**Which thickness of a film with (10-10) faces sets the density of states near the Fermi level of Ti (hcp) to a given value**

The aim is the thickness of a film with (10-10) faces at which Ti (hcp) has a density of states near the Fermi level of 1.594 states/eV per atom (tolerance 0.030 states/eV per atom). Runs were done with PBEsol in VASP 6.6.1. There are no runs outside 5, 10.1, 15.1 and 20.1 Å, so intermediate settings cannot be checked.

The initial calculation at 15.1 Å gives 1.426 states/eV per atom. That is too low, and one run does not show which direction helps, so I ran 10.1 Å as well: 1.609 states/eV per atom. This meets the target within the tolerance. Total: two runs.